Matching a wanted band gap within crystals of space group I-4: a computational search

Which of 9 crystals of space group I-4 has a band gap of 4.5 eV, within 0.1 eV? We calculate the band gap one candidate at a time with PBE in GPAW. Before the calculations, the structures were relaxed using PBEsol. The candidates and their known mean atomic mass are as follows.

```
candidate   mean atomic mass (u)
ZrGeSn2O8                   44.1
YAlAg2H8                    28.3
AlInAg2Se4                  84.2
BaSrZrTiO6                  46.0
Ga4InSb5                   100.3
GaCu2BS4                    42.0
BAsO4                       25.0
LaScNb2O8                   41.5
NbPS4                       42.0
```

Among crystals of space group I-4, a higher mean atomic mass has mostly gone with a smaller band gap in earlier results. We use this to pick candidates.

Starting with GaCu2BS4, we obtain a band gap of 1.9 eV. Since the value falls short, we try BAsO4, whose mean atomic mass is lower at 25.0 u. It gives 4.5 eV. With this result the crystal meets the target of 4.5 eV, and we stop after two runs.